The candidates are 10 crystals of space group Pmm2. The goal is a band gap of 1.60 eV, within 0.06 eV. We calculate the band gap of one candidate after another, with RPBE in VASP 6.6.1. The crystal structures were relaxed beforehand with a different method, PBEsol. The candidates and their known mean atomic mass are listed here.

```
candidate,mean atomic mass (u)
CoNiPd2,83
MnFeCoPt,91
BaZr2PbO6,62
CoNiIrRuSi8,53
Al6Sb3AsP2,55
Ga6Sb3AsP2,77
WMoN2,77
CoPtIrRuSi8,64
ZrTiGe2O6,38
ZrHfGe2O6,51
```

The rule for crystals of space group Pmm2 is simple. A higher mean atomic mass mostly comes with a smaller band gap. So mean atomic mass guides the search.

Start with CoPtIrRuSi8. The result is 0.00 eV. The value is too low. A lower mean atomic mass should help, so we try ZrTiGe2O6 (38 u). It gives 1.62 eV. This crystal fits. The search stops here.